# Screening crystals of space group I-42d for a target lattice parameter a

This search looks among 8 crystals of space group I-42d for one whose lattice parameter a is 6.47 Å within 0.03 Å, calculating candidates one by one with OFR2 in VASP.

The table below gives the known mean atomic mass of each candidate.

| candidate | mean atomic mass (u) |
|---|---|
| CdSiP2 | 50.61 |
| Lu2SnTe | 149.06 |
| Lu2GeTe | 137.54 |
| AlAgS2 | 49.74 |
| SiSe2 | 62.01 |
| SiS2 | 30.74 |
| SiTe2 | 94.43 |
| InAgSe2 | 95.16 |

Earlier results for crystals of space group I-42d show that those with a higher mean atomic mass mostly have a larger lattice parameter a, and this guided the choice of candidates. The first calculation, for SiSe2, yields 5.80 Å. Since the result lies below the target, we turn to a crystal with a higher mean atomic mass, namely Lu2GeTe (137.54 u), which yields 6.48 Å. Its value matches the target of 6.47 Å within the tolerance, so this crystal is the one the search was looking for.